Among 11 crystals of the NiAs type, we calculate the elastic constant C12 of one candidate at a time with PET-OMat-S in UPET, looking for one within 4 GPa of 302 GPa. The table below collects the mean nearest-neighbour distance of each candidate, taken from earlier calculations.

```
candidate  mean nearest-neighbour distance (Å)
NiTe                                    2.6565
NiS                                     2.3746
RhPb                                    2.7840
AuSi                                    2.6486
CoRh                                    2.5918
WN                                      2.2006
NiSe                                    2.4997
PtPb                                    2.8294
CoCu                                    2.4910
AlAg                                    2.8162
ScSe                                    2.7620
```

Past results for crystals of the NiAs type point the way, since a larger mean nearest-neighbour distance in these crystals has mostly come with a lower elastic constant C12.

The search begins with CoCu, giving 156 GPa.

That is too low, so the next pick has a smaller mean nearest-neighbour distance: WN, at 2.2006 Å. It gives 303 GPa.

So this is the crystal we set out to find, and it took two runs to get there.